Calculations with PBEsol, carried out in Quantum ESPRESSO, are used to find the biaxial strain in the (001) plane that brings the density of SiC (zinc blende) to 3.06 g/cm³, within 0.01 g/cm³. The data cover the settings 0, +1.5, +3 and +4.5 % and no others.

At 0 %, the starting point, the result is 3.22 g/cm³. So far the result is too high, and stretching a crystal usually lowers its density. The search therefore moves to +3 %, which gives 3.11 g/cm³.

Drawing a straight line through the two latest results puts the target near +4.4 %. At +4.5 %, the nearest setting, the result is 3.05 g/cm³. The search is complete after three runs, since the result lies within the tolerance.